# Finding a crystal with a chosen elastic constant C11 among crystals of space group P-6m2

The task is to find, among 15 crystals of space group P-6m2, one with an elastic constant C11 of 259.31 GPa (within 5.00 GPa). Candidates are calculated one by one using EAM in LAMMPS.

From earlier calculations, we already know the volume per atom of every candidate. The table lists them.

| candidate | volume per atom (Å³) |
|---|---|
| Co5Pd | 11.9 |
| Al3Cu5 | 14.5 |
| FeCo2Pd | 12.3 |
| AgAu2Pt | 16.5 |
| NiAg3 | 15.9 |
| TiTaCu2 | 14.7 |
| Fe3Pd | 12.7 |
| TiCo2Ag | 14.4 |
| Co3Ag | 12.8 |
| CoNiPd2 | 13.2 |
| Au3Pd | 16.5 |
| Co6NiAg | 12.0 |
| Co3Pd | 12.2 |
| Co2AgPd | 13.7 |
| Fe2CoPd | 12.4 |

We can use a trend seen before in crystals of space group P-6m2: a larger volume per atom mostly comes with a lower elastic constant C11. It points to the next candidate.

For FeCo2Pd, the first candidate, the calculation gives 231.84 GPa.

The result is too low. We move to Co5Pd, whose volume per atom is smaller at 11.9 Å³, and get 257.25 GPa.

This crystal meets the target, and we stop.